This memo describes a search among 12 crystals of space group P3m1 for a crystal whose mean nearest-neighbour distance is 2.0704 Å, within 0.0300 Å. Each candidate is calculated in turn with SevenNet-l3i5 in SevenNet.

The table below lists the mean atomic mass of each candidate, which is already known.

| candidate | mean atomic mass (u) |
|---|---|
| Al3NiAg | 49.5 |
| MgCd3Cu2O6 | 48.7 |
| MgHg2S3 | 86.9 |
| Hg4TeSe3 | 145.9 |
| SiSn3O8 | 42.7 |
| Ti2Nb3WN6 | 53.5 |
| MgZn2CuO4 | 35.3 |
| Ni3PtSiGe | 78.6 |
| SiGe3Pb2 | 110.1 |
| Si3Ge2C | 40.3 |
| CoNiPt | 104.2 |
| TaGeSnC | 96.1 |

Since earlier results for crystals of space group P3m1 mostly pair a higher mean atomic mass with a larger mean nearest-neighbour distance, the mean atomic mass of each candidate serves as a guide to its mean nearest-neighbour distance.

The search begins with TaGeSnC. Its mean nearest-neighbour distance is 2.2413 Å.

Since the value is too high, the next choice is Ni3PtSiGe, with a lower mean atomic mass of 78.6 u. The result is 2.3727 Å.

Contrary to the rule of thumb, Ni3PtSiGe moved the result further from the target. This shows that the mean atomic mass is not all that matters. We continue. Since the value is too high, the next choice is SiSn3O8, with a lower mean atomic mass of 42.7 u. The result is 1.7949 Å.

From the last two results, a straight line reaches the target at a mean atomic mass of roughly 59.8 u. The remaining candidate closest to this is Ti2Nb3WN6, at 53.5 u, and it gives 2.1543 Å.

A linear estimate puts the target at a mean atomic mass of about 51.0 u. Of the remaining crystals, Al3NiAg comes closest with 49.5 u, and its calculation gives 2.5015 Å.

Against expectation, Al3NiAg lies further from the target. The mean atomic mass alone does not decide the outcome, so the search goes on. Since the value is too high, the next choice is MgCd3Cu2O6, with a lower mean atomic mass of 48.7 u. The result is 2.0812 Å.

This crystal meets the requirement, and the search ends here.